Among 9 sheets that contain tellurium, the task is to identify a crystal whose band gap equals 1.94 eV within 0.04 eV. Each candidate in turn is calculated with r2SCAN+D4 in the unnamed code.

The following table collects the mean nearest-neighbour distance of every candidate, taken from earlier calculations.

| candidate | form | mean nearest-neighbour distance (Å) |
|---|---|---|
| In2TeSe | single layer | 2.7422 |
| Al4In2TeSe3S2 | single layer | 2.4260 |
| In4TeSeS2 | single layer | 2.5838 |
| AlIn5TeSe3S2 | single layer | 2.5335 |
| Bi5SbTe9 | single layer | 3.0716 |
| In6Te2Se3S | 2 layers | 2.6436 |
| Sb2Te3 | 2 layers | 3.0299 |
| Bi5SbTe3Se6 | single layer | 2.9006 |
| Ga4TeSeS2 | single layer | 2.3919 |

The choice was guided by a trend seen in earlier results for sheets that contain tellurium, namely that a larger mean nearest-neighbour distance mostly comes with a smaller band gap.

Starting with In6Te2Se3S, the calculated band gap is 1.44 eV. As this is below the target, the next candidate is Al4In2TeSe3S2, whose mean nearest-neighbour distance of 2.4260 Å is smaller. Its calculation yields 2.41 eV. By a linear estimate from the last two runs, the target lies at a mean nearest-neighbour distance of about 2.5314 Å. The calculation for the nearest remaining candidate, AlIn5TeSe3S2 with 2.5335 Å, gives 1.92 eV. This value meets the target within the tolerance, so this crystal is the one being looked for.